Our target is a surface energy of 1.133 J/m², with a tolerance of 0.070 J/m². The candidates are 12 films with (311) faces. We compute their surface energies one by one with PET-OMat-S in UPET 0.3.1. Earlier calculations provide one number per candidate, the mean nearest-neighbour distance. The table shows them.

| candidate | crystal structure | film | mean nearest-neighbour distance (Å) |
|---|---|---|---|
| CoSi2(311) | fluorite | 6.4 Å | 2.30 |
| V(311) | bcc | 4.1 Å | 2.32 |
| Mg2Si(311) | antifluorite | 5.7 Å | 2.53 |
| Co3Rh(311) | Cu3Au type | 4.3 Å | 2.37 |
| NiAs2(311) | fluorite | 8.8 Å | 2.43 |
| MnNi3(311) | Cu3Au type | 4.2 Å | 2.36 |
| Co(311) | fcc | 13.8 Å | 2.44 |
| Be2B(311) | antifluorite | 11.0 Å | 1.92 |
| Ag(311) | fcc | 12.5 Å | 2.88 |
| Ni(311) | fcc | 9.5 Å | 2.42 |
| Mo(311) | bcc | 3.8 Å | 2.39 |
| Mg2Ge(311) | antifluorite | 17.3 Å | 2.69 |

Among films with (311) faces, a larger mean nearest-neighbour distance mostly goes with a lower surface energy. This is known from earlier results. It helps us choose the next candidate.

1. The search begins with CoSi2(311), which gives 1.867 J/m².
2. The result exceeds the target. The next candidate should have a larger mean nearest-neighbour distance. We take Mg2Si(311), whose mean nearest-neighbour distance is 2.53 Å, and obtain 1.122 J/m².

That is close enough to 1.133 J/m². This crystal is our answer.